Zn2SeS (P3m1): setting the mean nearest-neighbour distance with the biaxial strain in the (0001) plane

At what biaxial strain in the (0001) plane does the mean nearest-neighbour distance of Zn2SeS (P3m1) come to 2.3551 Å, within 0.0010 Å? Calculations with PBEsol in VASP answer this. The available settings are limited to -1.6, -0.8, 0, +0.8 and +1.6 %.

At 0 %, the first calculation yields 2.3610 Å.

Our current value is too high, and stretching a crystal usually moves its atoms apart. The search therefore moves to -0.8 %, which gives 2.3547 Å.

The result falls within the tolerance, so the search is finished after two runs.